This search looks for a density of 9.0 g/cm³, within 0.2 g/cm³, among 11 crystals that contain oxygen, calculating one candidate at a time with SevenNet-0 in SevenNet. The table lists the known mean atomic mass of each candidate.

| candidate | structure | mean atomic mass (u) |
|---|---|---|
| ScAlCu2O4 | P2/m | 32.88 |
| La2Ti2O7 | Cmc2_1 | 44.14 |
| SrRuO3 | Cmcm | 47.34 |
| LuScO3 | P2/m | 53.58 |
| VIrO3 | R3c | 58.23 |
| Sr2ZrSnO6 | I4/m | 48.12 |
| TiSi3O8 | P2/m | 21.68 |
| RbZn2BBr2O3 | R32 | 48.32 |
| Lu2SO2 | P-3m1 | 82.80 |
| Ba2LiSbO4 | P4/mmm | 58.42 |
| ScInO3 | R-3 | 41.55 |

Within crystals that contain oxygen, earlier results indicate that the density is mostly higher where the mean atomic mass is higher. This guides which candidate comes next. The search starts with ScInO3, which gives 5.5 g/cm³. This is too low, so the next candidate has a higher mean atomic mass: Lu2SO2, at 82.80 u. It gives 8.9 g/cm³. This crystal fits the target, and no further candidates are needed.